Target: density of Li2TaNbO6 (R3) equal to 6.02 g/cm³, tolerance 0.02 g/cm³. Variable: pressure. Method: MACE-MPA-0+D3(BJ). Program: MACE 0.3.16. Runs are available only at the following settings: 0, 2, 4, 6 and 8 GPa.

The initial calculation at 0 GPa yields 5.98 g/cm³. As pressure raises the density, a value that is too low indicates on which side to continue. The next run uses 4 GPa and yields 6.17 g/cm³. Bracket: 0 GPa to 4 GPa. Next setting: 2 GPa. Result: 6.08 g/cm³. Result of the search: no suitable setting. The target value 6.02 g/cm³ lies between the results for the neighbouring settings 0 GPa and 2 GPa. Of these, 0 GPa is closer, at 5.98 g/cm³. Interpolating linearly between them places the target near 0.8 GPa.

Summary of all runs, in the order carried out:

```
pressure (GPa),density (g/cm³)
0,5.98
4,6.17
2,6.08
```